Among 13 crystals that contain copper, we searched for one with a density of states near the Fermi level of 0.31 states/eV per atom, within 0.01 states/eV per atom, calculating one candidate at a time with CP2K at the PBE+D3(BJ) level. Table entries below give the volume per atom of each candidate as known from earlier calculations.

```
candidate   structure  volume per atom (Å³)
InCu6Sn        P4/mmm                 14.05
In2Cu       CdI2 type                 20.53
Cu2AgSn            Pm                 15.77
CuAu2           P-3m1                 15.53
LiCu2          P6/mmm                 12.10
CuAg5Bi2           Pm                 19.47
LaZnCu           Imm2                 20.53
AlCuPbAs2        Pmmm                 25.72
Al3GaCu2         Pmmm                 15.83
Cu2AsCl          P3m1                 18.20
CuSn4            Ccce                 24.04
Al2CuS4           R3m                 18.37
Ca2CuCl2O2     I4/mmm                 15.95
```

For crystals that contain copper, earlier results indicate that the density of states near the Fermi level is mostly higher where the volume per atom is larger. We use this to guide the choice.

1. A first calculation for In2Cu gives 0.33 states/eV per atom.
2. The value lies above the target, and the next candidate, Al2CuS4, has a smaller volume per atom of 18.37 Å³. It yields 0.24 states/eV per atom.
3. Since the result falls short of the target, we moved to a larger volume per atom and calculated CuAg5Bi2 (19.47 Å³), obtaining 0.32 states/eV per atom.

As this value agrees with 0.31 states/eV per atom within the tolerance, this is the crystal sought, and the search ends here.